# Finding the right strain along [1-100] under uniaxial stress for the mean nearest-neighbour distance of MgB2 (P6/mmm)

For MgB2 (P6/mmm), we want a mean nearest-neighbour distance of 2.0239 Å (within 0.0008 Å) and ask which strain along [1-100] under uniaxial stress gives it. Calculations with r2SCAN in the unnamed plane-wave code were used to find out. The runs were limited to 0, +1.5, +3 and +4.5 %, so no other settings were available to us.

At +1.5 %, the result is 2.0185 Å. So far the value is too low. We know that stretching a crystal usually moves its atoms apart, so the next step was +4.5 %, which gave 2.0288 Å. A straight line through the last two runs reaches the target at about +3.1 %. The nearest setting we can use is +3 %, and it gives 2.0244 Å. That lies within the tolerance of the target, so no more runs are needed.